To identify which of 12 crystals that contain cadmium reaches a maximum zone-centre phonon frequency without LO shift of 298 cm⁻¹ within 10 cm⁻¹, the maximum zone-centre phonon frequency without LO shift is calculated candidate by candidate with PET-OMAD-S as implemented in UPET 0.3.1. The mean nearest-neighbour distance of each candidate, known from earlier calculations, is listed in the following table.

| candidate | mean nearest-neighbour distance (Å) |
|---|---|
| BaCdWMoO8 (I-4) | 1.9126 |
| MgZnCd2Te4 (Pm) | 2.7184 |
| MgZn2CdS4 (R3m) | 2.3629 |
| Ca3CdO4 (Cmmm) | 2.3584 |
| Cd5Te4Se (R3m) | 2.7561 |
| ZnBeCdTe3 (P3m1) | 2.5627 |
| Mg2Cd2P2BrCl (C2) | 2.4553 |
| Cd4Te2SeS (R3m) | 2.6530 |
| Hf2CdAg (P4mm) | 2.9473 |
| TiCdBi2 (R3m) | 2.8503 |
| MgCdSn2PbS5 (I4mm) | 2.6538 |
| BeCd2HgS4 (Pm) | 2.3145 |

In earlier results for crystals that contain cadmium, crystals with a larger mean nearest-neighbour distance were mostly found to have a lower maximum zone-centre phonon frequency without LO shift, and this was taken into account in choosing the next candidate.

1. Calculation of ZnBeCdTe3 as the first candidate yields 467 cm⁻¹.
2. The value is too high, and TiCdBi2, having a larger mean nearest-neighbour distance of 2.8503 Å, is therefore examined. It gives 183 cm⁻¹.
3. A straight-line estimate through the latest two results gives a mean nearest-neighbour distance of about 2.7338 Å. Of the candidates not yet calculated, MgZnCd2Te4 lies nearest, at 2.7184 Å, and yields 256 cm⁻¹.
4. A straight line through the last two results places the target at a mean nearest-neighbour distance of about 2.6425 Å. Of the remaining candidates, Cd4Te2SeS comes nearest (2.6530 Å) and gives 264 cm⁻¹.

After four runs, the search was concluded without a match. A mean nearest-neighbour distance between 2.5627 Å and 2.6530 Å is indicated for the sought crystal by the guiding rule and the data collected, but no untried candidate lies within that range. The nearest result was that of Cd4Te2SeS, 264 cm⁻¹.